Goal: a minimum optical phonon frequency of 139.6 cm⁻¹ (within 0.6 cm⁻¹) for GeO2 (P4_2/mnm), to be reached by adjusting the strain along [001] under uniaxial stress. All runs used LDA in VASP 6.6.1. We could run the calculations at -1, 0, +1 and +2 %, and at no other settings.

The series began at 0 %, with a result of 143.9 cm⁻¹. Since the value was too high and one run gave no direction, the next run was placed at −1 %. Result: 140.0 cm⁻¹. The result lay within the tolerance, so the search stopped there.